This report tracks a search for the share of As replaced by P that brings the volume per atom of TaAs (I4_1md) to 17.14 Å³ within 0.09 Å³, using PBE in the unnamed plane-wave code. Calculations can be run at 0, 25, 50, 75 and 100 % and at no other settings.

The first run, at 75 %, gives 16.30 Å³.

This is too low, and one run does not show which way to go, so a second run follows at 25 %. It gives 17.16 Å³. That lies within tolerance of the target of 17.14 Å³. The search ends after two runs.